The target is a maximum zone-centre phonon frequency without LO shift of 306.65 cm⁻¹, within 20.00 cm⁻¹, among 9 crystals of space group I-4m2. Calculations with PET-OMat-S in UPET were done for one candidate at a time.

Below is a table of the candidates with their mean atomic mass, which is already known.

| candidate | mean atomic mass (u) |
|---|---|
| LaCoAuGe2 | 108.01 |
| ZrSi2C3 | 30.57 |
| CoNiB2 | 34.81 |
| LaCoCuGe2 | 81.33 |
| Si2Ge3Sn | 65.46 |
| Ga2BAsP2 | 47.85 |
| AlIn2N3 | 49.77 |
| GePb2 | 162.34 |
| LaCoAgGe2 | 90.19 |

Previous results indicate that, for crystals of space group I-4m2, those with a higher mean atomic mass tend to have a lower maximum zone-centre phonon frequency without LO shift. I used this to select the candidates.

1. The first candidate is CoNiB2, and its maximum zone-centre phonon frequency without LO shift comes out as 741.32 cm⁻¹.
2. The value is above the target, so the next candidate has a higher mean atomic mass. This is LaCoAgGe2 (90.19 u), which gives 218.10 cm⁻¹.
3. The last two results give a linear estimate of about 80.82 u for the mean atomic mass. Among those left, LaCoCuGe2 comes nearest at 81.33 u, and its result is 231.96 cm⁻¹.
4. The value is below the target, so the next candidate has a lower mean atomic mass. This is Si2Ge3Sn (65.46 u), which gives 370.32 cm⁻¹.

The search therefore ended without a match. On the basis of the results so far and the rule guiding the search, the crystal being sought should have a mean atomic mass between 65.46 u and 81.33 u, yet none of the untried candidates falls within that range. The closest result was that of Si2Ge3Sn, at 370.32 cm⁻¹.